Selecting one of the crystals of four elements by formation energy

This section searches 14 crystals of four elements for one with a formation energy of -0.61 eV/atom within 0.05 eV/atom. Each candidate's formation energy is calculated in turn with PET-MAD-S 1.6+D3(BJ), using UPET.

For each candidate, the mean atomic mass is available in advance, as follows.

| candidate | mean atomic mass (u) |
|---|---|
| Sb4TeSe3S2 (Cm) | 91.6 |
| Al2GaIn2As5 (Pm) | 72.8 |
| Bi2Sb4Te7Se2 (Cm) | 130.4 |
| Al4Te2SeS (P3m1) | 59.3 |
| Sb6Te4Se4S (Cm) | 105.9 |
| ZnAlPS (R3m) | 38.8 |
| Sc2Al2InN5 (R-3m) | 32.9 |
| NbReMo2S8 (Pm) | 60.6 |
| ZnCdAsI (P3m1) | 94.9 |
| Sc2Al2GaN5 (C2/m) | 28.4 |
| W3MoTe4Se4 (Pmm2) | 122.8 |
| BaCdCl2F2 (R-3m) | 59.8 |
| Ga4SbAsP2 (I-4) | 67.2 |
| Rb4TiPtH12 (P-3m1) | 33.2 |

Previous results show a tendency, within crystals of four elements, for a higher mean atomic mass to go with a higher formation energy. This informs the order in which candidates are examined.

A first calculation, for ZnCdAsI, returns -0.44 eV/atom.

Since the result is above the target, Sb4TeSe3S2 is chosen next for its lower mean atomic mass of 91.6 u. Its result is -0.27 eV/atom.

With Sb4TeSe3S2 the value drifted away from the target instead of approaching it. This indicates that the mean atomic mass is not the whole story, and the search continues. With the value above the target, a candidate with a lower mean atomic mass is needed, and Al2GaIn2As5 (72.8 u) gives -0.46 eV/atom.

A straight line through the two most recent results gives an estimated mean atomic mass of 58.0 u for the target. Al4Te2SeS, whose mean atomic mass of 59.3 u is the nearest available, gives -0.63 eV/atom.

With this the search is complete after four runs: this is the crystal required.